# Tuning the band gap of K3AuO (Pm-3m) through the pressure

Aim: find the pressure at which K3AuO (Pm-3m) has a band gap of 2.737 eV, within 0.020 eV, using GLLB-SC in GPAW. Structures come from an earlier relaxation with r2SCAN. Runs are possible only at 0, 1.5, 3 and 4.5 GPa.

First run at 0 GPa: 2.988 eV. Because the first run already sits at the end of the available range and its result is too high, the search continues on the one remaining side with 1.5 GPa, which yields 2.849 eV.

From the last two runs, a straight line points to about 2.7 GPa. Running at the nearest setting, 3 GPa, gives 2.738 eV. That meets the target: at 3 GPa, the result is 2.738 eV, after three runs.